The mean nearest-neighbour distance of In2Si2O7 (C2/m) is to reach 1.723 Å, within 0.001 Å, by choice of the biaxial strain in the (100) plane. Runs use PET-OMat-S in UPET. Runs are possible only at the following settings: -3, -1.5, 0, +1.5 and +3 %.

Starting at 0 % gives 1.734 Å.

The value so far is too high. Since stretching a crystal usually moves its atoms apart, the next run uses −3 %, which gives 1.722 Å.

The result is within the tolerance, and the search stops.